We look for the strain along [110] under uniaxial stress that brings the minimum direct gap of PbS (rock salt) to 1.17 eV, within 0.01 eV, using GLLB-SC calculations in GPAW. Structures had been relaxed with PBE before these calculations. Runs are possible only at the following settings: 0, +1.5, +3 and +4.5 %.

Starting at 0 %, the result is 1.25 eV. Since the first run sat at one end of the range and came out too high, only the settings on the opposite side are left. +3 % is next and gives 1.17 eV. This matches the target of 1.17 eV within the tolerance, so the search ends after two runs.